Among 12 crystals of three elements, we look for one with a density within 0.20 g/cm³ of 3.14 g/cm³. Calculations with PBE in VASP 6.6.1 are run for one candidate at a time. For all candidates, the mean atomic mass is known in advance:

```
candidate          mean atomic mass (u)
Si3Bi2Te2 (R-3m)                  108.2
WCl4F2 (P-1)                       51.9
WSiB4 (F-43m)                      42.5
HfOs3W (Pm-3m)                    186.6
Sr3Zn2As4 (C2/m)                   77.0
SrAlO (P6_3mc)                     43.5
In2Ni3Se2 (R-3m)                   80.5
ZrTi2B3 (P-6m2)                    36.6
Be2H3O (Cmmm)                       6.2
LiAg3Cl3 (Pm)                      62.4
Ge2Sb2Te (P4/mbm)                 103.3
Na4TiO3 (I4/mcm)                   23.5
```

The choice is guided by earlier results for crystals of three elements, in which a higher mean atomic mass mostly comes with a higher density.

1. The first candidate is Be2H3O, with a density of 1.97 g/cm³.
2. The result is below the target. We therefore turn to a crystal with a higher mean atomic mass, namely ZrTi2B3 (36.6 u), and obtain 4.73 g/cm³.
3. A straight line through the last two results puts the target at a mean atomic mass of about 19.1 u. Among the remaining candidates, Na4TiO3 comes nearest, with 23.5 u, and gives 3.07 g/cm³.

This crystal meets the target of 3.14 g/cm³ within the tolerance, so it is the one we wanted.